**Finding the biaxial strain in the (001) plane that gives Mo4Te3Se2S3 (Pm) a wanted band gap**

We want the band gap of Mo4Te3Se2S3 (Pm) to be 0.583 eV, within 0.010 eV, and vary the biaxial strain in the (001) plane to get there. The calculations use PBE+rVV10L in VASP 6.6.1. Structural relaxation was done first, with PBE+D3(BJ), and the calculations here were run on the resulting structures. Possible runs are restricted to the settings 0, +1, +2 and +3 %.

A first calculation at +2 % gives 0.432 eV. That is lower than wanted, but from one run the direction is unclear. A run at +3 % gives 0.350 eV. Drawing a straight line through the last two points puts the target near +0.2 %. We run at 0 %, the closest setting, and get 0.580 eV. With this, the target 0.583 eV is met within the tolerance. The search is complete.